The task is to find a crystal with a formation energy of -0.54 eV/atom, within 0.10 eV/atom. There are 14 crystals of four elements to choose from. We calculate them one by one with LDA in SIESTA 5.4.2. For each candidate, earlier calculations provide the mean nearest-neighbour distance. The following table collects them.

```
candidate          mean nearest-neighbour distance (Å)
Ga3InSe3S (P3m1)                                2.4725
MgZnSi2O6 (Cm)                                  1.6943
AgWP2Se6 (C2)                                   2.3234
WMoP2Cl2 (P-6m2)                                2.4753
Ga3InAsP3 (P3m1)                                2.3891
Hf2Ti2VN5 (R3m)                                 2.1282
ZrTa5CN5 (P3m1)                                 2.1740
TaNbH2S6 (R3)                                   1.9599
AgPt2IrMo4 (Pmm2)                               2.7127
BaCaZr2O6 (I-42m)                               2.1785
RbTiSeO (Pmm2)                                  2.2445
ReSnSe2S2 (P3m1)                                2.5345
Ga2Sb2As3P (Pm)                                 2.4525
GaAgTeSe (Pm)                                   2.6657
```

Earlier results hold a useful hint for crystals of four elements. Those with a larger mean nearest-neighbour distance tend to have a higher formation energy. So the mean nearest-neighbour distance guides the search. The first candidate is TaNbH2S6. Its formation energy comes out as -0.74 eV/atom. This is too low. So we pick a crystal with a larger mean nearest-neighbour distance: Hf2Ti2VN5, with 2.1282 Å. It gives -2.23 eV/atom. The result for Hf2Ti2VN5 moved away from the target, against the rule of thumb. So the mean nearest-neighbour distance is not all that counts. We continue the search. With the result too low, I selected ReSnSe2S2, which has a larger mean nearest-neighbour distance of 2.5345 Å. It yielded -0.23 eV/atom. Linear estimate puts the mean nearest-neighbour distance at about 2.4715 Å, so Ga3InSe3S (2.4725 Å) is next. It gives -0.57 eV/atom. This is the crystal we want. It took four runs to find it.